Which of 11 crystals that contain sulfur has a minimum direct gap of 1.1 eV, within 0.1 eV? The minimum direct gap is calculated with HSE06@PBE in GPAW 26.7.0, one candidate at a time. All structures were first relaxed with PBE. The calculations here used those structures.

We already know the mean atomic mass of every candidate. The values are listed here.

\begin{tabular}{lrr}
\hline
candidate & structure & mean atomic mass (u) \\
\hline
Zn4Hg4SeS7 & P3m1 & 85.45 \\
Li4GeS3O & Cmc2\_1 & 23.62 \\
Na2ZnS2 & P2\_1/c & 35.10 \\
Zn4Te2SeS & Cm & 78.47 \\
SnSeS & Imma & 76.58 \\
Al6Cd4SO12 & I-43m & 36.33 \\
Cd4Se3S & P-43m & 89.83 \\
Ag2SO4 & Fddd & 44.54 \\
Zr3PtS8 & R-3m & 60.44 \\
Ca2SeS & P-6m2 & 47.80 \\
CdHgC2S6 & R-3 & 52.94 \\
\hline
\end{tabular}

In earlier results for crystals that contain sulfur, the mean atomic mass and the minimum direct gap mostly move in opposite directions. A higher mean atomic mass thus points to a smaller minimum direct gap. This guides the choice.

For Na2ZnS2, the first candidate, the minimum direct gap is 3.3 eV.

Too high. The next candidate should have a higher mean atomic mass. SnSeS, at 76.58 u, gives 1.1 eV.

The crystal matches the target within the tolerance. The search ends.